For InCuSeS (P1), we want the share of Se replaced by Te that gives a lattice parameter c of 7.990 Å within 0.010 Å. Calculations with PBEsol in VASP settle this. We can run the calculations at 0, 25, 50, 75 and 100 %, and at no other settings.

Starting at 75 %, we get 8.224 Å. Too high so far, and with one point the direction is unknown. The run at 100 % gives 8.273 Å. The result moved further from the target. Going the other way, to 25 %, gives 8.060 Å. A straight line through the last two runs reaches the target at about 0 %. The nearest available setting is 0 %, which gives 7.994 Å. The result lies within the tolerance, and the search is done after four runs.